## Finding the share of Ta replaced by Hf at which Ta2AsP (Imm2) reaches a target lattice parameter b

We sought the share of Ta replaced by Hf at which the lattice parameter b of Ta2AsP (Imm2) reaches 3.411 Å, within 0.002 Å, using r2SCAN calculations in the unnamed code. Only the settings 0, 5.56, 10 and 25 % are accessible in the present set of runs.

A first calculation at 25 % results in 3.449 Å. 5.56 % was tried next, because the first run, made at the end of the range of settings, gave a value that was too high and left candidates on one side only. It gave 3.405 Å. The linear estimate from the last two runs is about 8.2 %. Choosing the nearest setting, 10 %, gives 3.411 Å. The result agrees with the target of 3.411 Å within the tolerance, so the search stopped here.